### Minimum direct gap as a selection criterion for crystals of space group Imm2 that contain oxygen

This entry seeks a crystal with a minimum direct gap of 2.430 eV, within 0.080 eV, among 10 crystals of space group Imm2 that contain oxygen. Each candidate is calculated in turn with r2SCAN, using GPAW. The following table gives, for each candidate, the volume per atom as found in earlier calculations.

```
candidate,volume per atom (Å³)
NaNO2,12.989
BaSrZr2O6,14.387
SrCaZr2O6,13.475
SrCaSn2O6,12.865
SrCaTi2O6,11.649
Ti2SiGeO8,9.530
NaLaZr2O6,13.473
Ca3ZnO4,15.204
HfTiPb2O6,13.399
TiSi2GeO8,8.897
```

Within crystals of space group Imm2 that contain oxygen, earlier work shows that a larger minimum direct gap is mostly found together with a larger volume per atom, and candidates are chosen accordingly.

BaSrZr2O6 is taken first. Its minimum direct gap is 4.096 eV. The value lies above the target, so SrCaTi2O6, whose volume per atom of 11.649 Å³ is smaller, is calculated next, giving 2.668 eV. The result exceeds the target. The next candidate is therefore Ti2SiGeO8, whose volume per atom is smaller at 9.530 Å³, and it yields 1.929 eV. The volume per atom of the wanted crystal should lie between 9.530 Å³ and 11.649 Å³, on the evidence of the results so far and the rule behind the search. No untried candidate is to be found there, so the search stopped after three runs. The nearest result was 2.668 eV, for SrCaTi2O6.